### A crystal with a target mean nearest-neighbour distance among crystals of four elements

To find which of 12 crystals of four elements comes within 0.0500 Å of a mean nearest-neighbour distance of 2.4474 Å, I ran vdW-DF-C09 in SIESTA for one candidate at a time. For every candidate, the mean atomic mass is known in advance:

| candidate | mean atomic mass (u) |
|---|---|
| SiGePb2O8 (C2/m) | 54 |
| Sr2HfTiO6 (Fm-3m) | 50 |
| KV2HO6 (R3) | 24 |
| ReWTeS3 (P2_1/m) | 99 |
| Ca2NbPbO6 (P4/mmm) | 48 |
| Al3B3P2N4 (Cm) | 19 |
| Cs2Mg2SbP (P4mm) | 78 |
| Rb2Mg2SbP (P4mm) | 62 |
| SrLi4Pb3N4 (I-42m) | 66 |
| HfTiWN3 (Imm2) | 75 |
| Zr2TeSe2S (Cm) | 83 |
| ReWSe2S2 (P3m1) | 99 |

Earlier results for crystals of four elements show that those with a higher mean atomic mass mostly have a larger mean nearest-neighbour distance. I used this to choose the candidates.

The search begins with HfTiWN3, whose mean nearest-neighbour distance is 2.1433 Å.

That is too low, so the next candidate has a higher mean atomic mass: ReWTeS3, at 99 u. It gives 2.4592 Å.

This is the crystal in question. The search is finished after two runs.